Goal: a minimum optical phonon frequency of 206 cm⁻¹ (within 1 cm⁻¹) for SiO2 (rutile), reached by changing the pressure. Calculations were done with PBEsol in Quantum ESPRESSO 7.5. Runs were only possible at 0, 4, 8 and 16 GPa.

The search began at 0 GPa. The result was 216 cm⁻¹. After the first run at the end of the range gave too high a value, the only settings left were on one side of it. We ran 4 GPa next. The result was 212 cm⁻¹.

Drawing a straight line through the last two results put the target near 10.0 GPa. The closest setting we could use was 8 GPa. It gave 207 cm⁻¹. That result met the target of 206 cm⁻¹, and no further runs were made.